### Screening crystals that contain fluorine by basal-plane thermal expansion coefficient at 300 K

This report follows a search among 10 crystals that contain fluorine. The target is a basal-plane thermal expansion coefficient at 300 K of 29.30 ×10⁻⁶/K within 0.50 ×10⁻⁶/K, and we calculate each candidate with PBEsol in VASP. Earlier calculations provide the bulk modulus of each candidate, listed below.

| candidate | bulk modulus (GPa) |
|---|---|
| NaHF2 (R-3m) | 35 |
| KHF2 (I4/mcm) | 29 |
| GaF3 (R-3c) | 40 |
| PbClF (P4/nmm) | 58 |
| GaInF6 (R-3) | 28 |
| SrClF (P4/nmm) | 55 |
| AlInF6 (R-3) | 27 |
| AlGaF6 (R-3) | 39 |
| AlF3 (R-3c) | 40 |
| RbSrCO3F (P-6m2) | 49 |

Earlier results for crystals that contain fluorine show that those with a higher bulk modulus mostly have a smaller basal-plane thermal expansion coefficient at 300 K, and this guides the choice.

We start with RbSrCO3F, which gives 21.61 ×10⁻⁶/K. Too low. We therefore turn to NaHF2, whose bulk modulus is lower at 35 GPa, and obtain 41.84 ×10⁻⁶/K. We are above the target and move to a higher bulk modulus: GaF3, at 40 GPa, yields 28.37 ×10⁻⁶/K. The last value lies below the target, so the next candidate needs a lower bulk modulus. We choose AlGaF6 (39 GPa), which gives 29.60 ×10⁻⁶/K. This crystal meets the criterion, and the search closes.